We sought the strain along [1-100] under uniaxial stress at which the volume per atom of NbWTeSe3 (P3m1) reaches 22.220 Å³, within 0.020 Å³, using rev-vdW-DF2 calculations in VASP. Only the settings -1, 0, +1 and +2 % are accessible in the present set of runs.

A first calculation at +1 % results in 22.467 Å³.

At this stage the result was too high. It is known that stretching a crystal usually gives it more volume, so 0 % was chosen next, giving 22.329 Å³.

The linear estimate from the last two runs is about −0.8 %. Choosing the nearest setting, −1 %, gives 22.211 Å³.

The result agrees with the target of 22.220 Å³ within the tolerance, so the search stopped here.